Among 11 crystals of space group P-3m1, one is sought whose mean nearest-neighbour distance lies within 0.0300 Å of 2.6071 Å. Each candidate is calculated in turn with optB88-vdW in CP2K. Already available for all candidates is the mean atomic mass, tabulated below.

| candidate | mean atomic mass (u) |
|---|---|
| Mo2Se3S | 77 |
| Zr3HfSe8 | 90 |
| Ba2Bi2Te5 | 148 |
| Hf2CN4 | 61 |
| ZrNb2N3 | 53 |
| K3NaTe2O8 | 37 |
| TiNb2N3 | 46 |
| HfNb2N3 | 68 |
| HfSeS | 97 |
| BaMg2As2 | 67 |
| GaInSe2 | 86 |

Within crystals of space group P-3m1, the mean atomic mass and the mean nearest-neighbour distance have so far tended to rise together, those with a higher mean atomic mass mostly having a larger mean nearest-neighbour distance. This informs the selection. First to be calculated is Zr3HfSe8, with 2.6930 Å. Too high. Moving to a lower mean atomic mass, the search takes GaInSe2, whose mean atomic mass is 86 u, and obtains 2.6092 Å. The crystal sought has thus been found, and the search is complete.